We looked for the biaxial strain in the (001) plane that brings the maximum zone-centre phonon frequency without LO shift of SnO2 (rutile) to 691.42 cm⁻¹ (tolerance 1.00 cm⁻¹), calculating with PBE in GPAW 26.7.0. Calculations can only be run at the following settings: 0, +0.5, +1 and +1.5 %.

Starting at 0 %, we obtain 699.88 cm⁻¹.
Starting from an extreme setting gave a value above the target. That leaves only the settings on one side, and +1 % comes next, at 683.26 cm⁻¹.
From the last two runs, a linear estimate gives roughly +0.51 %. The run at +0.5 %, the closest available, yields 691.49 cm⁻¹.
This is close enough to 691.42 cm⁻¹, and the search ends after three runs.